### Crystals that contain carbon screened for a target shear modulus

The aim is to identify, among 16 crystals that contain carbon, one whose shear modulus equals 86.44 GPa within 5.00 GPa. Each candidate is calculated separately in the unnamed plane-wave code using PBEsol.

The table below shows the formation energy of each candidate, as obtained in earlier calculations.

| candidate | structure | formation energy (eV/atom) |
|---|---|---|
| TiW2CN2 | Amm2 | -0.66 |
| Nb2Cr2CN | P4mm | -0.64 |
| VWC | I-4m2 | -0.23 |
| TaVC2 | R3m | 0.05 |
| Si4SnC | P1 | 0.20 |
| Ta8BC3 | P422 | -0.29 |
| VMoSi2C4 | P3m1 | 0.08 |
| HfTi2C2N | P-3m1 | -1.26 |
| V2CN | P-6m2 | -0.80 |
| TaNb2WC2 | P3m1 | -0.49 |
| HfNbWC3 | P3m1 | -0.53 |
| Zr2GaC | P6_3/mmc | -0.80 |
| Ta3VC2 | P3m1 | -0.60 |
| TiSi8SnC10 | R3m | -0.06 |
| ZrCrCN | P4/mmm | -0.70 |
| HfWCN | P3m1 | -0.70 |

Earlier results for crystals that contain carbon show that those with a higher formation energy mostly have a lower shear modulus. This trend guides the choice of the next candidate. TiSi8SnC10 is taken as the starting candidate, and its shear modulus is found to be 113.11 GPa. With the value too high, VMoSi2C4 is chosen next for its higher formation energy of 0.08 eV/atom. The calculation returns 84.41 GPa. This lies within the tolerance around the target of 86.44 GPa, so this crystal is the one sought. The search required two runs.